Question: which of 11 crystals of space group P4/nmm has a maximum zone-centre phonon frequency without LO shift of 137 cm⁻¹, within 10 cm⁻¹? The maximum zone-centre phonon frequency without LO shift is calculated with r2SCAN in the unnamed code, one candidate at a time.

Earlier calculations give the mean nearest-neighbour distance of each candidate:

\begin{tabular}{lr}
\hline
candidate & mean nearest-neighbour distance (Å) \\
\hline
LiMgBi & 2.8919 \\
MoSiAs & 2.5595 \\
KLaTiO4 & 2.1186 \\
ThSbS & 2.8985 \\
TlAgTe & 3.1007 \\
ZrPtP2 & 2.6205 \\
ZrGeTe & 2.8680 \\
MoSiGe & 2.5939 \\
ZrCoP2 & 2.4260 \\
MgAlSi & 2.6238 \\
AgPt & 2.7926 \\
\hline
\end{tabular}

For crystals of space group P4/nmm, earlier results indicate that the maximum zone-centre phonon frequency without LO shift is mostly lower where the mean nearest-neighbour distance is larger. The search uses this to decide which candidate to try.

Run 1 is KLaTiO4. Its maximum zone-centre phonon frequency without LO shift comes out as 881 cm⁻¹.

Too high. Next is a crystal with a larger mean nearest-neighbour distance, TlAgTe at 3.1007 Å. Result: 107 cm⁻¹.

This is too low. The next candidate is ThSbS, whose mean nearest-neighbour distance is smaller, at 2.8985 Å. It gives 249 cm⁻¹.

The search ended without a match after three runs. The results so far and the search rule place the wanted mean nearest-neighbour distance between 2.8985 Å and 3.1007 Å. None of the untried candidates falls in that range. The closest result was that of TlAgTe, with 107 cm⁻¹.